The task was to find the pressure that brought the lattice parameter a of SiO2 (Fd-3m) to 7.4070 Å, within 0.0050 Å. Calculations were done with PBE in Quantum ESPRESSO. The search was limited to the settings for which runs were possible, namely 0, 1.5, 3 and 4.5 GPa.

At 1.5 GPa, the first result was 7.4393 Å.

The value was too high. Since pressure usually shortens the lattice parameters, the next run used 3 GPa, which gave 7.4158 Å.

Moving further in the same direction, we ran at 4.5 GPa and obtained 7.3921 Å.

Between the neighbouring settings 3 GPa and 4.5 GPa the result passed the target of 7.4070 Å, but both values were outside the tolerance. We therefore recorded 3 GPa, whose value of 7.4158 Å was closest, and noted that a straight line between the two results reached the target at about 3.6 GPa.

The runs are listed below in the order in which they were done.

| pressure (GPa) | a (Å) |
|---|---|
| 1.5 | 7.4393 |
| 3 | 7.4158 |
| 4.5 | 7.3921 |